Which of these 15 crystals of two elements has an elastic constant C11 of 324.7 GPa, within 10.0 GPa? We calculate the elastic constant C11 one candidate at a time with MACE-MPA-0 in MACE 0.3.16.

We already have the mean nearest-neighbour distance for all candidates from earlier calculations. Here they are.

```
candidate,mean nearest-neighbour distance (Å)
Zr3C2 (P6_3/mmc),2.2766
Mg7Ti (Fm-3m),3.1416
AlIr (CsCl type),2.6065
YNi3 (Cu3Au type),2.7380
Ir2P (antifluorite),2.4032
Co3Cu (P4/mmm),2.4776
Ir2Sb (antifluorite),2.6141
IrO2 (Pa-3),2.0292
BaLi5 (P6/mmm),3.1501
LaSn3 (Cu3Au type),3.3943
InSn (CsCl type),3.2873
GeSe (R3m),2.6915
SnTe (rock salt),3.1985
NbAs (I4_1md),2.6153
TiO2 (I4_1/amd),1.9578
```

Among crystals of two elements, a larger mean nearest-neighbour distance has mostly gone with a lower elastic constant C11 in earlier results. That guides which candidate we try.

Starting with BaLi5, we get 19.9 GPa.

Too low. We move to a smaller mean nearest-neighbour distance and take Zr3C2, with 2.2766 Å, which gives 326.1 GPa.

That is close enough to 324.7 GPa. This crystal is the answer, and the search took two runs.